## Searching among crystals with the Heusler structure for a chosen mean nearest-neighbour distance

This study searches among 11 crystals with the Heusler structure for one with a mean nearest-neighbour distance of 2.43 Å, to within 0.02 Å, calculating candidates one by one with PBE in VASP. The table below gives the known mean atomic mass of every candidate.

| candidate | mean atomic mass (u) |
|---|---|
| Cd2AgAu | 132.41 |
| MnCo2Si | 50.22 |
| MgRh2Sn | 87.21 |
| YInCu2 | 82.70 |
| CuAg2Sn | 99.50 |
| MnFe2Si | 48.68 |
| Al2NiRu | 53.43 |
| TaRu2Sn | 125.45 |
| TmLuIn2 | 143.38 |
| MgAlAg2 | 66.76 |
| Li2NdIn | 68.23 |

The search is guided by a trend seen in earlier results for crystals with the Heusler structure, where a higher mean atomic mass mostly comes with a larger mean nearest-neighbour distance.

1. Starting with Cd2AgAu, we obtain 2.93 Å.
2. Since the last result is too high, MgAlAg2 is chosen next for its lower mean atomic mass of 66.76 u. The calculation gives 2.82 Å.
3. As the result exceeds the target, we turn to a crystal with a lower mean atomic mass, namely MnFe2Si (48.68 u), which yields 2.42 Å.

This is the crystal the search was looking for, so no further candidates need to be checked.